# Search for the thickness of a film with (100) faces that yields a target minimum direct gap in GaTlSe2 (I4/mcm)

For GaTlSe2 (I4/mcm), the thickness of a film with (100) faces yielding a minimum direct gap of 0.905 eV to within 0.007 eV is sought. LDA calculations with GPAW are used for this purpose. Only the settings 3.9, 7.8, 11.7 and 15.6 Å were accessible to the calculations.

An initial run at 7.8 Å yields 0.887 eV. Since the value is too low and its dependence on the setting is not yet known, a run at 15.6 Å is added, giving 0.373 eV. The last step went in the wrong direction, so 3.9 Å, on the other side, is tried next, giving 0.904 eV. The target of 0.905 eV is thus met at 3.9 Å, with 0.904 eV, after three runs.